Using PET-OMat-S in UPET 0.3.1, I search for the biaxial strain in the (110) plane that gives FeNi (P4/nmm) a density of 8.525 g/cm³, with a tolerance of 0.007 g/cm³. Calculations can be run at -2, -1, 0, +1 and +2 %, but not at values in between or beyond these.

At 0 %, the first calculation yields 8.494 g/cm³.

So far the result has been too low. Stretching a crystal usually lowers its density, which is why I chose -1 % for the next run. The result was 8.530 g/cm³. With that, the target is met and no further runs are needed.